# Finding the biaxial strain in the (0001) plane that gives AlInS3 (R3c) a desired maximum zone-centre phonon frequency without LO shift

Suppose we need the maximum zone-centre phonon frequency without LO shift of AlInS3 (R3c) to be 375 cm⁻¹, within 1 cm⁻¹. Calculations with PBEsol in VASP tell us which biaxial strain in the (0001) plane achieves this. Calculations are available only at the following settings: -1, 0, +1 and +2 %.

Starting at 0 %, the result is 366 cm⁻¹. Being below the target, this result calls for a second run to find the trend. At -1 % we obtain 375 cm⁻¹. Since this agrees with 375 cm⁻¹ within the tolerance, the search is complete after two runs.